Among 11 crystals of 5 elements, we look for one with a band gap of 3.6 eV, to within 0.1 eV. Candidates are calculated one after another with PBEsol in SIESTA. The structures used here come from an earlier relaxation with HSE06. Each candidate comes with its mean atomic mass, which is already known:

```
candidate	structure	mean atomic mass (u)
Zn4AlGaAg2Se8	Amm2	75
Al3B3SbP2N3	P31m	28
Na2TiZnSe3S	Cm	54
BaSrScNbO6	R3	46
Na2BH4ClO4	P4/nmm	13
Zr2HfTiS4O4	C2	50
Zr2HfTiS6O2	C2	53
Na2InH4ClO4	P4/nmm	22
Na2ZnSnSe3S	Cm	62
Zr2HfTiS2O6	C2	47
BaSrScBiO6	R3	57
```

For crystals of 5 elements, earlier results link mean atomic mass and band gap: where the mean atomic mass is higher, the band gap is mostly smaller. This trend guides the choice.

1. Starting with Na2TiZnSe3S, the band gap comes out as 0.6 eV.
2. This is too low, so the next candidate has a lower mean atomic mass: Na2InH4ClO4, at 22 u. It gives 3.4 eV.
3. Linear estimate for the mean atomic mass: about 20 u. The nearest remaining candidate, Na2BH4ClO4 at 13 u, gives 4.6 eV.

Outcome of the search: no crystal found. The guiding rule, applied to the data collected, narrows the mean atomic mass of the wanted crystal to the range from 13 u to 22 u. No candidate left untried has a mean atomic mass inside it. Closest so far: Na2InH4ClO4, at 3.4 eV.